**Which of the crystals that contain arsenic has the density we are after?**

The task is to find which of 10 crystals that contain arsenic has a density of 3.707 g/cm³, within 0.070 g/cm³. We shall calculate the density with optB88-vdW in CP2K, taking one candidate after another. For every candidate we already know the mean atomic mass, as shown in the following table.

| candidate | mean atomic mass (u) |
|---|---|
| AlInSbAs (P3m1) | 85 |
| Al6GaAs6P (R3m) | 51 |
| CdHgAsCl (P3m1) | 106 |
| Al2GaAs3 (Imm2) | 58 |
| In8SbAs6P (Cm) | 95 |
| NiPdAs (P-62m) | 80 |
| AlGaInAs3 (P3m1) | 73 |
| AlGa2B3As3N3 (P-62m) | 39 |
| GaIn3As3P (Pmm2) | 84 |
| ScInAsCl (R3m) | 68 |

Earlier results for crystals that contain arsenic show that those with a higher mean atomic mass mostly have a higher density. We use this to guide our choice.

First, GaIn3As3P: the calculation gives 5.021 g/cm³.

That is too high, so we pick a crystal with a lower mean atomic mass: ScInAsCl, whose mean atomic mass is 68 u. It gives 3.730 g/cm³.

This lies within the tolerance, so we have found our crystal after two runs.